### Crystals of space group R3m: selection by minimum direct gap

Among 8 crystals of space group R3m, a crystal with a minimum direct gap of 3.0 eV, to within 0.1 eV, was sought. Candidates were calculated one after another with HSE06, using VASP. Structural relaxation had been carried out separately, with PBEsol, prior to these calculations. The mean atomic mass of each candidate was already known and is listed in the following table.

```json
[
  {"candidate": "MgZn2BeS4", "mean atomic mass (u)": 36.5},
  {"candidate": "AlBP2", "mean atomic mass (u)": 24.9},
  {"candidate": "AlBAs2", "mean atomic mass (u)": 46.9},
  {"candidate": "LuGaO3", "mean atomic mass (u)": 58.5},
  {"candidate": "Cd2SeS", "mean atomic mass (u)": 84.0},
  {"candidate": "Ga4AsP3", "mean atomic mass (u)": 55.8},
  {"candidate": "AlBN2", "mean atomic mass (u)": 16.5},
  {"candidate": "MgPbSeS", "mean atomic mass (u)": 85.6}
]
```

The choice of candidates was guided by earlier results for crystals of space group R3m, in which the minimum direct gap was mostly smaller where the mean atomic mass was higher.

The search began with Cd2SeS, which gave a minimum direct gap of 1.7 eV.

To raise the result, a candidate with a lower mean atomic mass was selected, namely LuGaO3 (58.5 u). It gave 3.0 eV.

With this result the search was complete, as the crystal met the target.